## The biaxial strain in the (100) plane that gives Al2Ga2SnO8 (C2/m) a chosen volume per atom

The search varies the biaxial strain in the (100) plane until the volume per atom of Al2Ga2SnO8 (C2/m) matches 11.327 Å³ within 0.010 Å³, using r2SCAN in the unnamed plane-wave code. Runs are possible at -1, 0, +1 and +2 % only.

Starting at 0 %, the calculation gives 11.136 Å³. So far the result is too low, and stretching a crystal usually gives it more volume. The next run therefore uses +1 % and yields 11.232 Å³. A straight line through the two latest results meets the target near +2.0 %. The closest available setting is +2 %, which gives 11.324 Å³. With this result inside the tolerance, the search concludes after three runs.